### CuAgO (Cmme): pressure required for a target lattice parameter b

For CuAgO (Cmme), the aim is a lattice parameter b of 8.30 Å, within 0.05 Å, by adjusting the pressure. Each run is calculated with PET-OMAD-S in UPET 0.3.1. Calculations are available only at 0, 2.5, 5 and 10 GPa.

The first run, at 0 GPa, gives 7.38 Å. The first run, at the extreme end of the available settings, gives a value below the target, so only the settings on one side remain. The next is 5 GPa, which gives 8.16 Å. The direction was right but the step too small, so 10 GPa is tried next, giving 8.31 Å. This falls within the tolerance, which concludes the search.